Which biaxial strain in the (001) plane brings the in-plane stress of Ti3IrSi4 (Pm) to 3.8 GPa? We accept results within 0.4 GPa. Each run is done with VASP 6.6.1 at the r2SCAN level. Runs can be done at -1.6, -0.8, +0.8 and +1.6 % and nowhere else. Any answer has to come from one of these settings.

The first run, at −1.6 %, gives −4.0 GPa. The last result is too low. The relevant physics is that more stretching needs more tensile stress. +0.8 % lies on the side this suggests. Its result is 2.1 GPa.

Drawing a straight line through the last two results gives about +1.47 %. The next run is at +1.6 %, the nearest option. The result is 4.1 GPa. This matches 3.8 GPa within the tolerance. No further runs are needed.